Searching crystals that contain palladium for a wanted elastic constant C33

We search 10 crystals that contain palladium for an elastic constant C33 of 324.45 GPa, within 8.00 GPa. Each candidate needs its own calculation. These use PET-OMat-S in UPET.

The table below lists the formation energy of each candidate from earlier calculations.

```
candidate   structure  formation energy (eV/atom)
PdPtW6         P4/mmm                        0.10
Ni2PdPt           R3m                        0.01
InPdSn2         P-3m1                       -0.26
ZnAl4Pd          I422                       -0.27
Li4In2CoPd        R3m                       -0.27
InAuPd2          P3m1                       -0.08
AgPdPt4Sn2        R3m                       -0.23
ZrHfPd6        P4/mmm                       -0.84
Fe3PdPt3           R3                       -0.14
FeAgPd6        P4/mmm                       -0.08
```

Earlier data on crystals that contain palladium help here. In these, the elastic constant C33 is mostly higher where the formation energy is higher. This tells us which candidate to try. The first candidate is Fe3PdPt3. Its elastic constant C33 comes out as 280.12 GPa. This is too low. So we pick a crystal with a higher formation energy: Ni2PdPt, with 0.01 eV/atom. It gives 320.75 GPa. The tolerance is met. We have found the crystal we were looking for.